The question: which of 11 zirconium vacancies has a defect formation energy of 4.751 eV, within 0.500 eV? The defect formation energy is calculated with PBE in GPAW, one candidate at a time. For each candidate, earlier calculations provide the outward shift of the neighbours. These values are collected below.

| candidate | crystal structure | defect | mean outward shift of neighbours (Å) |
|---|---|---|---|
| ZrHfGe2S2 | P4mm | Zr vacancy, cell of 23 atoms | 0.00 |
| Zr2SiGeO8 | Cmm2 | Zr vacancy (site 2 of 2), cell of 23 atoms | 0.12 |
| ZrN | rock salt | Zr vacancy, cell of 31 atoms | 0.07 |
| ZrSiO4 | I4_1/a | Zr vacancy, cell of 23 atoms | 0.15 |
| BaZrO3 | cubic perovskite | Zr vacancy, cell of 39 atoms | 0.11 |
| Zr3GeO8 | I-42m | Zr vacancy (8-fold site), cell of 23 atoms | 0.18 |
| ZrOs | CsCl type | Zr vacancy, cell of 31 atoms | 0.04 |
| ZrC | rock salt | Zr vacancy, cell of 31 atoms | 0.11 |
| Zr3CN2 | I4/mmm | Zr vacancy (next to 4 C and 2 N), cell of 29 atoms | 0.08 |
| ZrMo2 | cubic Laves | Zr vacancy, cell of 23 atoms | −0.01 |
| Zr2Ag | I4/mmm | Zr vacancy, cell of 26 atoms | −0.05 |

Among zirconium vacancies, a larger outward shift of the neighbours mostly goes with a higher defect formation energy. Earlier results show this. It guides which candidate to try next. We calculate the Zr vacancy in Zr2Ag first. Its defect formation energy is 2.283 eV. The result is too low. The Zr vacancy in ZrMo2 has a larger outward shift of the neighbours, namely −0.01 Å. It comes out at 4.996 eV. The target was 4.751 eV. This crystal meets it, so the search stops here.